Among 16 crystals that contain indium, is there one whose minimum direct gap comes to 1.248 eV, within 0.080 eV? The minimum direct gap of each candidate is worked out in turn, using PBE in GPAW 26.7.0. Before any of these values were calculated, the structures were relaxed using PBEsol. The table below gives the mean atomic mass, already known, for each of the candidates.

| candidate | structure | mean atomic mass (u) |
|---|---|---|
| Ga3In5S8 | C2 | 65.0 |
| Al2GaInO6 | Cm | 33.5 |
| Y2ScInN4 | P2/m | 49.2 |
| Ga2InAs3 | C222_1 | 79.8 |
| In2S3 | R-3c | 65.2 |
| YGa3In2N6 | P3m1 | 51.0 |
| Ga2InP3 | I-4m2 | 57.9 |
| Al5InAs6 | Pmm2 | 58.3 |
| Ga3InN4 | P3m1 | 47.5 |
| ScInO3 | P6_3/mmc | 41.6 |
| Al5InSb2As4 | Pmm2 | 66.1 |
| Sc3Al2InN6 | P3m1 | 32.3 |
| YAl4InN6 | P3m1 | 33.0 |
| GaInP2 | P-4m2 | 61.6 |
| AlGa4InP6 | Cm | 50.5 |
| GaInAsP | Pmm2 | 72.6 |

Looking at earlier results for crystals that contain indium, a higher mean atomic mass generally comes with a smaller minimum direct gap. This trend, limited to crystals that contain indium, shapes the search. First up is Ga2InAs3: its minimum direct gap comes out at 0.170 eV. To bring the value up, the next choice has a lower mean atomic mass: Al5InAs6, at 58.3 u, giving 1.301 eV. This crystal is the one the search set out to find.